Adjusting strain along [1-100] under uniaxial stress to reach a specified band gap in MgCd2Te2Se (P3m1)

The aim is to find the strain along [1-100] under uniaxial stress at which MgCd2Te2Se (P3m1) has a band gap of 1.916 eV, within 0.007 eV. Each run is a GLLB-SC calculation in GPAW 26.7.0. The structures used here come from an earlier relaxation with PBEsol. Runs are possible at -2.4, -1.6, -0.8 and 0 % only.

The search begins at 0 %, which gives 1.963 eV. Because the first run sat at the edge of the range and its value was too high, the search can only move in one direction. -1.6 % is next and yields 1.865 eV. A straight line through the last two runs reaches the target at about -0.77 %. The nearest available setting is -0.8 %, which gives 1.914 eV. That meets the target of 1.916 eV. Search complete.